**Target mean nearest-neighbour distance for TaMoSe2S2 (single layer): search over biaxial strain in its plane**

This search targets a mean nearest-neighbour distance of 2.4532 Å, within 0.0006 Å, for TaMoSe2S2 (single layer), varying the biaxial strain in its plane. All runs use PBEsol in Quantum ESPRESSO. Runs can be performed at 0, +0.5, +1 and +2 %, and at no other setting.

The first run, at 0 %, gives 2.4507 Å.

It is known that stretching a crystal usually moves its atoms apart. As the value was too low, the search moved to +1 %, and the result was 2.4562 Å.

Linear estimation from the last two runs places the target near +0.45 %. The closest available setting, +0.5 %, gives 2.4534 Å.

This is within the tolerance, and the search was stopped after three runs.

The runs described above are given in the table below in chronological order.

| strain (%) | mean nearest-neighbour distance (Å) |
|---|---|
| 0 | 2.4507 |
| 1 | 2.4562 |
| 0.5 | 2.4534 |